Crystals of two elements: selection by Sommerfeld coefficient

Question: which of 11 crystals of two elements has a Sommerfeld coefficient of 1.65 mJ/(K²·mol of atoms), within 0.09 mJ/(K²·mol of atoms)? The Sommerfeld coefficient is calculated with PBEsol+DMFT in w2dynamics, one candidate at a time. The calculations used structures previously relaxed with r2SCAN. DMFT describes the paramagnet at 600 K.

Values of the quasiparticle mass enhancement from earlier calculations are given for each candidate in the table below.

| candidate | mass enhancement |
|---|---|
| Nb4Al3 (P6/mmm) | 1.132 |
| Ti2Al (P6_3/mmc) | 1.262 |
| VCo (CsCl type) | 2.251 |
| Al2Ni (P2_1/m) | 1.129 |
| MoAs (WC type) | 1.112 |
| Al2Ru (Cmcm) | 1.121 |
| Ti3N (P6_322) | 1.222 |
| Ru4W (I4/m) | 1.172 |
| NbSi2 (Cmcm) | 1.060 |
| Ni2Si (antifluorite) | 1.248 |
| RuO3 (P6_322) | 1.118 |

Earlier results for crystals of two elements show that those with a larger quasiparticle mass enhancement mostly have a larger Sommerfeld coefficient. This guides the choice of candidates. Run 1: Al2Ru, Sommerfeld coefficient 0.80 mJ/(K²·mol of atoms). Too low. Moving to a larger quasiparticle mass enhancement, Ti3N (1.222) is calculated next and gives 1.04 mJ/(K²·mol of atoms). Below target, so the next choice is Ti2Al, with a larger quasiparticle mass enhancement of 1.262. It yields 3.25 mJ/(K²·mol of atoms). Above target, so the next choice is Ni2Si, with a smaller quasiparticle mass enhancement of 1.248. It yields 2.25 mJ/(K²·mol of atoms). The closest result was that of Ni2Si, 2.25 mJ/(K²·mol of atoms). By the computed values and the search rule, the wanted quasiparticle mass enhancement lies between 1.222 and 1.248. The list of untried candidates contains none in this range, and the search ends here without a match.